### Finding the isotropic strain that gives PbS (rock salt) the wanted band gap

Here's the question: at which isotropic strain does the band gap of PbS (rock salt) reach 0.38 eV, to within 0.02 eV? We answer it with PBEsol calculations in the unnamed code. The runs available to us cover 0, +0.58, +1.74 and +3.33 %, and nothing in between.

The first run, at 0 %, gives 0.20 eV. Because the first run used an extreme setting and undershot, every remaining candidate lies on the same side. Next up is +1.74 %, and it comes out at 0.39 eV. So we are within the tolerance of the target and can stop here.